The lattice parameter c of Cd4Te2SeS (Pm) as a function of pressure: locating a target value

At what pressure does the lattice parameter c of Cd4Te2SeS (Pm) reach 7.713 Å, to within 0.006 Å? We answer this with PBE calculations in GPAW 26.7.0. Calculations are available only at 0, 0.5, 1 and 2 GPa, so the answer has to be one of these settings.

The search opens with a run at 0 GPa, which gives 7.741 Å.

At present the result is too high. We know that pressure usually shortens the lattice parameters, and this points towards 1 GPa. That setting gives 7.680 Å.

A linear estimate based on the last two results gives about 0.46 GPa. The closest setting available is 0.5 GPa, and there the result is 7.710 Å.

This lies within the tolerance, so 7.713 Å counts as reached after three runs in total.